**Tuning the lattice parameter c of GeS2 (I-42d) by share of S replaced by Te**

This experiment determines, with HSE06 in the unnamed code, the share of S replaced by Te at which GeS2 (I-42d) has a lattice parameter c within 0.0090 Å of 9.2048 Å. Only the settings 0, 3.12, 5 and 12.5 % are available for the calculations.

First setting: 0 %. Result: 9.0126 Å. Since the result at the extreme setting was already too low, the search continues on the one remaining side with 5 %, which gives 9.0727 Å. On a linear estimate the target lies at about 16.0 %. Of the settings available, 12.5 % is nearest. It gives 9.2022 Å. With this result inside the tolerance, the search is concluded.